## The share of Al replaced by B at which AlN (wurtzite) reaches a set lattice parameter a

This section looks for the share of Al replaced by B that gives AlN (wurtzite) a lattice parameter a of 2.7461 Å, within 0.0300 Å. All runs use PBE in the unnamed code. Calculations are available only at 0, 12.5, 50, 75 and 100 %.

A first calculation at 0 % yields 3.1302 Å. A value that is too high came from the first run. That run used a setting at the end of the range. The remaining candidates all lie on one side. 12.5 % comes next. The result is 3.0706 Å. The straight line through the last two points gives 81 %. The nearest possible setting is 75 %. There the value is 2.7282 Å. This value is close enough to the target. The search is complete.